## Tuning the volume per atom of CoNiSi4 (R-3m) by biaxial strain in the (0001) plane

Calculations with PBEsol in VASP 6.6.1 are used to find the biaxial strain in the (0001) plane that gives CoNiSi4 (R-3m) a volume per atom of 12.833 Å³, with a tolerance of 0.030 Å³. Runs are available at 0, +1, +2 and +3 % and at no intermediate or further settings.

The first run, at 0 %, gives 12.647 Å³.

So far the result is too low. From physics, stretching a crystal usually gives it more volume. Accordingly, +1 % was run next, and it gave 12.822 Å³.

This meets the target within the tolerance. The search stops here, with two runs made in total.